For LiLaCdP2 (Pmmm), the question is which pressure brings the lattice parameter c to 5.895 Å, within 0.010 Å. Runs with PBE in SIESTA settle it. Calculations are available only at the following settings: 0, 2.5, 5 and 10 GPa.

We begin at 0 GPa and obtain 6.028 Å. It helps here to recall that pressure usually shortens the lattice parameters. The value obtained so far is too high, so the next run uses 2.5 GPa, on the side this indicates, and yields 5.941 Å.

This is closer, but not yet close enough. Going further in the same direction, to 10 GPa, we obtain 5.752 Å. By a linear estimate from the two latest runs the target lies at about 4.3 GPa, so the next run is made at 5 GPa, the nearest setting available. It gives 5.869 Å. Neither 2.5 GPa nor 5 GPa gives a result within the tolerance, although the target of 5.895 Å lies between them and they are neighbours among the available settings. Of the two, 5 GPa is closer, at 5.869 Å. Drawing a straight line between the two results, one reaches the target at about 4.1 GPa.